Calculations with PBE in CP2K 2026.2 were used to find the biaxial strain in the (111) plane at which the volume per atom of ZrCu (CsCl type) came to 17.37 Å³, to within 0.03 Å³. Runs were available for -1, 0, +1 and +2 %, and only for these.

The run at +1 % came first and yielded 17.74 Å³. It is known that stretching a crystal usually gives it more volume. With the value too high, 0 % was chosen next and gave 17.55 Å³. A straight line through the last two runs reached the target at about -0.9 %. The nearest available setting was -1 %, which gave 17.38 Å³. The result lay within the tolerance of the target, so no further runs were made.